The question here is at which biaxial strain in the (0001) plane the mean nearest-neighbour distance of YAlO3 (R-3c) comes to 1.9857 Å, to within 0.0020 Å. Calculations with PBE in ABINIT are used to find it. Only the following settings can be computed: -2, -1, 0, +1 and +2 %.

We begin at 0 %, which gives 1.9733 Å.
We know that stretching a crystal usually moves its atoms apart. With the current value too low, this points to +1 % as the next setting, and the run there gives 1.9858 Å.
This is within the tolerance, so the search ends here.